Exercise: at which share of Rb replaced by Cs does the band gap of Rb2PdC2 (P-3m1) reach 3.28 eV, within 0.01 eV? Calculations with PBE0@PBE in GPAW 26.7.0 answer this. The geometries come from an earlier relaxation with another method, PBEsol. The available settings are limited to 0, 25, 50 and 75 %.

Run 1, at 0 %, gives 3.17 eV. An end setting was used first and its value is too low. Only one side is left to search, and 25 % comes next, with 3.28 eV. Close enough to 3.28 eV, within the tolerance. Done.